**Formation energy among crystals of space group P-3**

We look for a crystal with a formation energy of -1.112 eV/atom, allowing 0.090 eV/atom. There are 12 candidates, all crystals of space group P-3. The calculations use PBE+U in VASP 6.6.1, one candidate at a time. The mean atomic mass of each candidate is already known:

| candidate | mean atomic mass (u) |
|---|---|
| Eu2TiNi3 | 88.0 |
| Na2CrF6 | 23.6 |
| LiMnAgF6 | 31.5 |
| Na8Mn2Ag6O9 | 43.4 |
| Na4Ti3V2O12 | 25.2 |
| Na4Mn5O12 | 26.6 |
| Li14Mn2O9 | 14.0 |
| Gd2Rh12Sb7 | 114.4 |
| Li2Mn6HgO12 | 35.1 |
| Gd2Rh12As7 | 98.8 |
| Na14Co2O9 | 23.3 |
| NaV6Cu2O12 | 30.8 |

Earlier results for crystals of space group P-3 show that a higher mean atomic mass mostly goes with a higher formation energy. We use this to choose.

The calculation for NaV6Cu2O12 comes first. It gives a formation energy of -2.156 eV/atom.

That is too low. So a crystal with a higher mean atomic mass is next: Eu2TiNi3, with 88.0 u. It gives -0.052 eV/atom.

Above the target. The next candidate, Na8Mn2Ag6O9, has a lower mean atomic mass of 43.4 u. It gives -1.089 eV/atom.

This crystal fits. The search stops here.